Tuning the minimum direct gap of Cd2SeS (P3m1) through the biaxial strain in the (0001) plane

To find the biaxial strain in the (0001) plane at which Cd2SeS (P3m1) attains a minimum direct gap of 0.50 eV, within 0.02 eV, we performed a series of PBEsol calculations with FLEUR MaX-R8.1. Since runs are possible only at -4.5, -3, -1.5 and 0 %, the answer is restricted to these values.

The first calculation, at 0 %, gives 0.68 eV. With the first run at the edge of the range giving too high a value, the search could continue in one direction only, and the run at -1.5 % then gave 0.63 eV. The straight line defined by the last two results crosses the target at approximately -5.4 %, so the next run was made at -4.5 %, the nearest available setting. It yields 0.45 eV. A straight line through the last two results reaches the target at about -3.7 %. The nearest available setting is -3 %, which gives 0.56 eV. The target of 0.50 eV falls between the results obtained at -4.5 % and -3 %, which are neighbours among the available settings. Neither result is within the tolerance, however, and the search therefore found no setting. The closest is -4.5 %, which gave 0.45 eV, while linear interpolation puts the crossing at about -3.8 %.